### Target maximum zone-centre phonon frequency without LO shift across crystals that contain hafnium

The aim is to find, among 11 crystals that contain hafnium, one with a maximum zone-centre phonon frequency without LO shift of 879.19 cm⁻¹, within 9.00 cm⁻¹. Candidates are calculated one by one with SevenNet-l3i5 in SevenNet. The table lists the mean nearest-neighbour distance for each candidate, taken from earlier calculations.

<table>
<tr><th>candidate</th><th>structure</th><th>mean nearest-neighbour distance (Å)</th></tr>
<tr><td>KLaHf2O6</td><td>Amm2</td><td>2.1879</td></tr>
<tr><td>HfTi2TaO8</td><td>Pmmm</td><td>2.0128</td></tr>
<tr><td>HfWN2</td><td>P-6m2</td><td>2.2487</td></tr>
<tr><td>Hf4TiN5</td><td>R-3m</td><td>2.2367</td></tr>
<tr><td>Ba3HfPb2O9</td><td>Amm2</td><td>2.3004</td></tr>
<tr><td>Hf3Ti5N8</td><td>P4mm</td><td>2.1192</td></tr>
<tr><td>Hf3Co3Si2Ge</td><td>P-6</td><td>2.5133</td></tr>
<tr><td>HfWO5</td><td>Pmn2_1</td><td>1.9183</td></tr>
<tr><td>Zr2Hf3C4N</td><td>R3m</td><td>2.3025</td></tr>
<tr><td>Hf3C2N</td><td>I4/mmm</td><td>2.2936</td></tr>
<tr><td>HfMo2C3</td><td>P-3m1</td><td>2.2107</td></tr>
</table>

In earlier results for crystals that contain hafnium, those with a larger mean nearest-neighbour distance mostly have a lower maximum zone-centre phonon frequency without LO shift. The choice of candidate follows this trend.

Candidate one is Hf3Ti5N8, at 567.17 cm⁻¹. A smaller mean nearest-neighbour distance should raise the result, so HfWO5 (1.9183 Å) follows and gives 882.76 cm⁻¹. This is the crystal the search was looking for.